Among 12 crystals that contain tin, one was sought with a mean nearest-neighbour distance of 1.96 Å, within 0.04 Å. The PBE+D3(BJ) calculations, run in CP2K, took one candidate at a time. The table gives the mean atomic mass of each candidate, known in advance.

| candidate | mean atomic mass (u) |
|---|---|
| GeSnSe3S (P1) | 76.72 |
| Ag2SnPbSe4 (I-4) | 107.19 |
| GeSnAs2 (P3m1) | 85.30 |
| GeSnSe4 (P2/m) | 84.54 |
| Si3GeSnC3 (P3m1) | 38.95 |
| Zn2SiSnN4 (Pc) | 41.70 |
| CaSn (Cmcm) | 79.39 |
| SnC (P6_3/mmc) | 65.36 |
| Mg2SnSe3 (Immm) | 67.37 |
| SnS2 (Fd-3m) | 60.94 |
| RbNaSn2I6 (P4/mmm) | 110.73 |
| SnS2 (CdI2 type) | 60.94 |

Among crystals that contain tin, a higher mean atomic mass had mostly gone together with a larger mean nearest-neighbour distance in earlier results. The search made use of this. The calculation for GeSnAs2, the first candidate, gave 2.54 Å. Too high, and the search moved to a lower mean atomic mass, choosing SnS2 (Fd-3m) (60.94 u), which gave 2.60 Å. Contrary to the rule of thumb, SnS2 (Fd-3m) took the value further from the target. The mean atomic mass alone did not decide the outcome, and the search continued. Since the value was above the target, Si3GeSnC3 was tried next, with a lower mean atomic mass of 38.95 u. The result was 1.96 Å. This was the crystal in question, since its value lay within the tolerance of the target.